Using CP2K 2026.2 with PBE+D3, we calculate the mean nearest-neighbour distance of 12 crystals that contain arsenic one at a time, until one reaches 2.6908 Å within 0.0300 Å. The following table shows the mean atomic mass for all candidates, taken as known.

```
candidate,structure,mean atomic mass (u)
AlIn2Sb2As,P3m1,95.84
Al3Ga4SbAs6,I-4m2,66.51
AlGa3As3P,Pm,61.49
In3SbAsP,P3m1,95.35
Ga2In2SbAs2P,C2,83.96
AlIn5Sb4As2,Pm,103.16
MgCdAs2O7,C2,36.23
Al2In4As3P3,Pmm2,69.24
CdSnAsP,R3m,84.25
BaSrAs4O12,P2/m,39.81
AlIn7AsP7,Pm,70.15
GaBSbAs,R3m,69.30
```

To choose among the candidates, we use a trend seen in earlier results for crystals that contain arsenic: those with a higher mean atomic mass mostly show a larger mean nearest-neighbour distance. Our starting candidate is Ga2In2SbAs2P. Its mean nearest-neighbour distance turns out to be 2.5000 Å. That lies below the target, so we look for a higher mean atomic mass. The choice is AlIn2Sb2As, whose mean atomic mass is 95.84 u, and the result is 2.6832 Å. The result lies within the tolerance, which makes this the crystal sought. No further candidates need to be checked.